### Strain along [010] under uniaxial stress as a handle on the shear modulus of B2PN (Cm)

Which strain along [010] under uniaxial stress gives B2PN (Cm) a shear modulus of 112.12 GPa, within 0.40 GPa? Calculations with PBE+D3(BJ) in Quantum ESPRESSO will tell us. Our options for the calculation are -1.5, -0.75, 0, +0.75 and +1.5 %. Any answer has to be one of these.

We start at 0 % and get 111.25 GPa. This falls short of the target. One result alone doesn't tell us which way to go, so a second run at +1.5 % follows and gives 114.73 GPa.

Since 0 % and +1.5 % fall on opposite sides of the target, +0.75 %, which sits between them, is next. It gives 113.34 GPa. Here the target, 112.12 GPa, is bracketed by 0 % and +0.75 %, and there is nothing available in between. Neither result is close enough. 0 % comes nearest, at 111.25 GPa. Interpolating linearly, the target would sit at roughly +0.31 %.